# Finding a crystal with a given density among crystals of space group R-3m

This search runs through 12 crystals of space group R-3m, one calculation at a time, until one has a density of 9.600 g/cm³, within 0.200 g/cm³. All calculations use r2SCAN in VASP.

To guide the choice, the table below gives the mean atomic mass of each candidate, which is known in advance.

| candidate | mean atomic mass (u) |
|---|---|
| Ga6O | 62 |
| GaInTe2 | 110 |
| CaAs2C | 50 |
| GaInSe2 | 86 |
| Ga4C3 | 45 |
| Hf3VN4 | 80 |
| LiCoO2 | 24 |
| TaNbAs2 | 106 |
| Rb2CdSeSO6 | 45 |
| FePdSi4 | 46 |
| Cu3Ag2 | 81 |
| HfSnO4 | 60 |

The choice of candidates is guided by what earlier results show for crystals of space group R-3m: a higher mean atomic mass usually comes with a higher density.

The first candidate is LiCoO2, whose density comes out at 5.116 g/cm³.

The last result lies below the target, which calls for a higher mean atomic mass. The candidate Ga6O, at 62 u, yields 5.032 g/cm³.

The rule of thumb does not hold for Ga6O, whose result moved away from the target. Other things besides the mean atomic mass matter, so the search continues. To bring the value up toward the target, we take TaNbAs2, with a higher mean atomic mass of 106 u. Its result is 9.711 g/cm³.

With this, the target of 9.600 g/cm³ is met within the tolerance, and the search among the crystals is over.